Goal: find among 15 crystals that contain copper a crystal whose maximum zone-centre phonon frequency without LO shift is 256.0 cm⁻¹, within 20.0 cm⁻¹. Each candidate was calculated separately with PBE in the unnamed code. For each candidate, the mean atomic mass was known beforehand:

\begin{tabular}{lrr}
\hline
candidate & structure & mean atomic mass (u) \\
\hline
TiAlCu2 & P4/mmm & 50 \\
Cu3Pt2 & P6\_3/mmc & 116 \\
ZnCu2PbS4 & I-4 & 66 \\
Al2CuAg & P2/m & 56 \\
Sc2InCuO4 & P-6m2 & 42 \\
Hf2Cu & I4/mmm & 140 \\
Hf2FeCuO6 & R3 & 57 \\
InCuO2 & P6\_3/mmc & 53 \\
Zr5CuPb3 & P6\_3/mcm & 127 \\
AlCuSeS & R3m & 50 \\
AlCuSiSe4 & I-4 & 62 \\
NiCu2Pt & C2/m & 95 \\
CuBiO2 & P4mm & 76 \\
Ta2CuPt & P4/mmm & 155 \\
CuAuSnBi & P3m1 & 147 \\
\hline
\end{tabular}

The choice followed earlier results for crystals that contain copper, in which a higher mean atomic mass was mostly accompanied by a lower maximum zone-centre phonon frequency without LO shift.

For InCuO2, the first candidate, the result was 676.4 cm⁻¹.

The value was above the target. We moved to a higher mean atomic mass and took CuAuSnBi (147 u), which gave 176.7 cm⁻¹.

A straight line through the last two results put the target at a mean atomic mass of about 132 u. The nearest remaining candidate was Zr5CuPb3 (127 u), which gave 222.7 cm⁻¹.

From a linear estimate through the last two results, the target lay near a mean atomic mass of 113 u. Of the candidates left, Cu3Pt2 came closest with 116 u. It gave 206.6 cm⁻¹.

For Cu3Pt2, the value moved away from the target, which showed that the mean atomic mass was not the only factor. We carried on with the search. Since the result was too low, we chose NiCu2Pt, with a lower mean atomic mass (95 u). Its result was 245.2 cm⁻¹.

With 245.2 cm⁻¹, NiCu2Pt met the target of 256.0 cm⁻¹. The search took five runs.